The question was which of 12 crystals that contain lanthanum would reach an effective electron mass of 0.40 mₑ, to within 0.04 mₑ. To answer it, the effective electron mass was calculated for one candidate after another with HSE06, using VASP. From earlier calculations, the minimum direct gap of every candidate was already known. These values are listed below.

| candidate | structure | minimum direct gap (eV) |
|---|---|---|
| LaCuO2 | R-3m | 4.0 |
| LaAlO3 | cubic perovskite | 5.1 |
| La2MgSiO6 | R-3 | 5.8 |
| La2ScAlO6 | C2/m | 5.6 |
| La2MgHfO6 | R-3 | 6.5 |
| LaAuO2 | Pnnm | 3.4 |
| LaGaO3 | cubic perovskite | 5.0 |
| La2O3 | P-3m1 | 5.4 |
| LaCuO2 | P6_3/mmc | 4.0 |
| LaAlO3 | R-3c | 5.5 |
| LaBiTeO2 | I4mm | 1.8 |
| La2MgGeO6 | R-3 | 6.3 |

Earlier results showed a trend for crystals that contain lanthanum: those with a larger minimum direct gap mostly had a larger effective electron mass. This guided which candidate was tried.

1. I started with La2MgGeO6, which gave 1.37 mₑ.
2. This was too high, so a crystal with a smaller minimum direct gap was chosen next: LaAuO2, whose minimum direct gap was 3.4 eV. It gave 0.38 mₑ.

The result was within the tolerance, so this crystal was the one looked for.